# Finding the biaxial strain in the (10-10) plane at which CdSe (wurtzite) reaches a given volume per atom

For CdSe (wurtzite), the volume per atom depends on the biaxial strain in the (10-10) plane. Using HSE06 in the unnamed code, we search for the biaxial strain in the (10-10) plane that gives 28.48 Å³, within 0.05 Å³. Consider only -2, -1, 0, +1 and +2 %, since runs at any other setting are not possible here.

The run at +2 % returns 29.56 Å³. The current result is too high. It is known that stretching a crystal usually gives it more volume. The search therefore moves to 0 %, which gives 29.01 Å³. The line through the two most recent results meets the target at roughly −1.9 %. Rounded to an available setting, this is −2 %, giving 28.46 Å³. The result is within the tolerance of the target value, so no further run is needed. The search took three runs.

For reference, every run is collected in the following table, in order of execution.

```
strain (%)  volume per atom (Å³)
2                          29.56
0                          29.01
−2                         28.46
```